The aim is to find the strain along [0001] under uniaxial stress at which InAlSb2 (R3m) has a density of 4.83 g/cm³ to within 0.01 g/cm³. Each run is a PBE calculation in Quantum ESPRESSO. The accessible settings are limited to -3, -2, -1 and 0 %.

A first calculation at -1 % returns 4.86 g/cm³. The value so far is too high. Since stretching a crystal usually lowers its density, the next run uses 0 %, which gives 4.83 g/cm³. With the result this close to 4.83 g/cm³, within the tolerance, no further runs are needed. The search took two runs.